Calculations with LDA, run in CP2K, can tell us at which biaxial strain in the (10-10) plane the maximum zone-centre phonon frequency without LO shift of SiGe (P-6m2) comes to 484.8 cm⁻¹, within a tolerance of 0.9 cm⁻¹. The calculations can only be carried out at a fixed set of settings, namely -1.5, -1, -0.5 and 0 %.

The search opens at 0 %, with a result of 473.7 cm⁻¹. The first run already used a setting at one end of the available range, and its result came out too low. That leaves only settings on one side to try, so the next run uses -0.5 %. It gives 479.4 cm⁻¹. If the result changed in a straight line, the target would lie at about -0.97 %. The run at -1 %, the nearest available setting, gives 485.2 cm⁻¹. This is close enough to the target of 484.8 cm⁻¹, so the search stops after three runs.

Here are the same runs again, set out in a table in the sequence in which they were done.

<table>
<tr><th>strain (%)</th><th>max. phonon at Γ, no LO shift (cm⁻¹)</th></tr>
<tr><td>0</td><td>473.7</td></tr>
<tr><td>-0.5</td><td>479.4</td></tr>
<tr><td>-1</td><td>485.2</td></tr>
</table>